We have been working through 12 crystals of four elements to find one with a maximum lasting d-shell moment of 0.924 μB, within 0.100 μB, by calculating the maximum lasting d-shell moment of each candidate in turn with PBEsol+DMFT in w2dynamics. All calculations start from structures that had previously been relaxed with r2SCAN. The DMFT results are for the paramagnetic state at 600 K. Earlier calculations have already given the maximum instantaneous d-shell moment for every candidate, and these values are collected in the following table.

```
candidate,max. instantaneous moment of a d shell (μB)
HfTaVN3 (P-6),1.715
NiPtSiGe (Pmn2_1),0.986
Ba3Nb2SnO9 (P-3m1),1.502
TiWSi2O8 (Imm2),1.445
SrCaNi8Sn4 (I422),0.956
AlCo2SiGe2 (P-4m2),1.305
Mn2GaAgTe4 (I-42m),4.825
Ti2WMoSi4 (Pmm2),1.730
Ti2TaSi4Ge2 (C222),1.629
Mn3Cd2Re3Ge4 (Cmmm),3.346
Ba2TiRuO6 (P4/mmm),1.776
HfNbV2N4 (P4/mmm),2.601
```

For crystals of four elements, previous results indicate that the maximum lasting d-shell moment tends to be larger where the maximum instantaneous d-shell moment is larger, and the choice of the next candidate followed this trend. The search opened with NiPtSiGe, which gave 0.044 μB. This is too low, so we turned next to a crystal with a larger maximum instantaneous d-shell moment, namely Ti2TaSi4Ge2, whose maximum instantaneous d-shell moment is 1.629 μB. It gave 0.054 μB. The result was too low. We therefore chose a candidate with a larger maximum instantaneous d-shell moment, Ba2TiRuO6 with 1.776 μB, and obtained 0.996 μB. With this result the sought crystal had been found, and no further candidates were examined.